Using the unnamed code with r2SCAN, we searched for the pressure that brought the density of AlRh (CsCl type) to 8.39 g/cm³, within a tolerance of 0.01 g/cm³. Only the settings 0, 1.5, 3, 4.5 and 6 GPa were available for the calculations.

We started at 0 GPa and obtained 8.17 g/cm³. The value obtained so far was too low. Since pressure raises the density, the search moved to 1.5 GPa, which gave 8.23 g/cm³. A linear estimate based on the last two runs gave about 5.5 GPa, and the next calculation was made at the nearest setting, 6 GPa. It gave 8.39 g/cm³. With this value within the tolerance, the search ended.